**Searching films that contain sulfur for a chosen electron affinity**

Goal: among 12 films that contain sulfur, find one whose electron affinity is 3.2 eV within 0.1 eV. Method: PBEsol calculations in VASP 6.6.1, one candidate after another.

The table below lists the band gap for each candidate. These values come from earlier calculations.

```
candidate          crystal structure    film  band gap (eV)
ZnS(11-20)                    P6_3mc   3.8 Å            3.0
ZnIn4P4S(11-20)                  R3m   6.2 Å            0.6
BiSI(010)                       Pnma   4.2 Å            2.3
Mg2Zn2SeS3(11-20)               P3m1   7.9 Å            2.7
Na2SO4(001)                     Fddd  15.4 Å            4.9
Hg5TeSe2S2(100)                 Imm2   4.3 Å            0.9
MgPbSeS(11-20)                   R3m   6.0 Å            0.9
KGdS2(11-20)                    R-3m   4.0 Å            2.1
Hg2SeS(010)                       Cm   6.4 Å            1.2
SrS(110)                   rock salt  12.7 Å            2.0
TiSnS4(110)                     Imma   5.0 Å            0.7
BaZrS3(001)                     Pnma   6.9 Å            1.6
```

For films that contain sulfur, earlier results give a useful rule: when the band gap is larger, the electron affinity is mostly smaller. The choice below follows this rule. We start with Na2SO4(001), which gives 2.1 eV. Too low. Following the rule of thumb, we pick ZnS(11-20), with a smaller band gap of 3.0 eV. The result is 3.2 eV. The result lies within the tolerance around the target, which makes this crystal the answer to the search.